**Minimum direct gap among films with (010) faces**

Task: among 10 films with (010) faces, find one with a minimum direct gap of 3.8 eV, within 0.1 eV. Each candidate is calculated in turn with PBEsol in the unnamed code. Each candidate has a known mean nearest-neighbour distance from earlier calculations. See the table.

```
candidate,crystal structure,film,mean nearest-neighbour distance (Å)
ZnCd2Hg3Te3S3(010),Cm,6.5 Å,2.5018
Lu2Se3(010),Immm,11.0 Å,2.7029
K4HfCS6(010),Imm2,11.3 Å,2.3674
GaIn4Sb3As2(010),Cm,8.9 Å,2.6356
Mg2Zn4Te3S3(010),Cm,12.4 Å,2.3876
SrSO3(010),P2_1/m,10.5 Å,1.7334
AlGa2In3As3P3(010),Cm,18.3 Å,2.4447
LaTaO4(010),C2/c,11.4 Å,1.9541
SiGeO4(010),Cmmm,12.3 Å,1.7959
Mg2SnS3(010),Immm,8.2 Å,2.6107
```

The rule for films with (010) faces is simple. A larger mean nearest-neighbour distance mostly comes with a smaller minimum direct gap. So mean nearest-neighbour distance guides the search. Start with GaIn4Sb3As2(010). The result is 0.8 eV. Too low. Next is SrSO3(010), whose mean nearest-neighbour distance is smaller (1.7334 Å). The result is 3.9 eV. This is the crystal we were looking for.